### Finding the strain along [100] under uniaxial stress that gives Cd2Ge2AsP3 (C2) a chosen uniaxial stress

Calculations with PBEsol in the unnamed plane-wave code are used to find the strain along [100] under uniaxial stress at which Cd2Ge2AsP3 (C2) has a uniaxial stress of 1.473 GPa, to within 0.200 GPa. The choice is limited to -2, -1, +1 and +2 %, because runs were possible only at these settings.

Starting at +1 % gives a value of 0.760 GPa.

Up to this point the value was too low. It is known that more stretching needs more tensile stress, so the search moved to +2 % and obtained 1.529 GPa.

The difference from the target is within the tolerance, and the search was complete after two runs.